The aim is to find the pressure at which the band gap of MgSn3O4 (P4mm) comes to 1.052 eV, within 0.010 eV, using LDA calculations in GPAW. The crystal structures had been relaxed with rev-vdW-DF2 before these calculations. The accessible settings are limited to 0, 0.5, 1 and 1.5 GPa, and no intermediate values can be run.

The first run, at 0 GPa, gives 1.177 eV. With the first run at the end of the available range and its result too high, all remaining candidates lie on one side. 0.5 GPa is tried next and gives 1.059 eV. Here the result falls within the tolerance, which concludes the search.